We search among 8 crystals that contain aluminium for one whose band gap equals 1.97 eV to within 0.10 eV. Each candidate is calculated in turn, using G0W0@PBE in VASP. Before these calculations, the crystal structures had been relaxed with a different method, namely PBEsol. Each candidate's mean atomic mass, known beforehand, appears in the table that follows.

| candidate | structure | mean atomic mass (u) |
|---|---|---|
| La2AlGaO6 | P4/mmm | 47.05 |
| AlInP2 | R3m | 50.94 |
| Al2GaInSe2S4 | Pm | 52.47 |
| LiAlTe2 | R3m | 72.28 |
| Al2GaAsP2 | I-4m2 | 43.43 |
| LaAlO3 | R-3c | 42.78 |
| Al3SbP2 | I-4m2 | 44.11 |
| LaAlO3 | cubic perovskite | 42.78 |

The choice of candidates is guided by what earlier results show for crystals that contain aluminium, namely that those with a higher mean atomic mass mostly have a smaller band gap.

Taking Al2GaAsP2 first, we obtain 2.13 eV. Being above the target, the result points toward a higher mean atomic mass, so we calculate La2AlGaO6 (47.05 u) and find 4.72 eV. The result for La2AlGaO6 moved away from the target, against the rule of thumb, so the mean atomic mass is clearly not all that counts. The search continues nonetheless. Since the value lies above the target, we turn to a crystal with a higher mean atomic mass, namely LiAlTe2 with 72.28 u, and obtain 1.59 eV. The result falls short of the target. We therefore choose Al2GaInSe2S4, with its lower mean atomic mass of 52.47 u, and the calculation gives 1.98 eV. This is within the tolerance around the target of 1.97 eV, so the crystal sought has been found.